### Reaching a target minimum direct gap in Al3Ga3WO12 (R3) by adjusting the pressure

Using PBE in CP2K, we look for the pressure that brings the minimum direct gap of Al3Ga3WO12 (R3) to 3.20 eV, with a tolerance of 0.01 eV. The available settings are limited to 0, 3, 6 and 9 GPa.

The first calculation is done at 0 GPa. It comes out at 3.12 eV.
The first run already used a setting at one end of the range, and its result came out too low. That leaves only the settings on one side, so the next run uses 3 GPa, which gives 3.16 eV.
A linear estimate from the last two runs points to about 6.0 GPa. The nearest setting we can use is 6 GPa, and it gives 3.20 eV.
The result falls within the tolerance, so the search is finished after three runs.

The table below lists all the runs described above, in the order in which they were made.

| pressure (GPa) | minimum direct gap (eV) |
|---|---|
| 0 | 3.12 |
| 3 | 3.16 |
| 6 | 3.20 |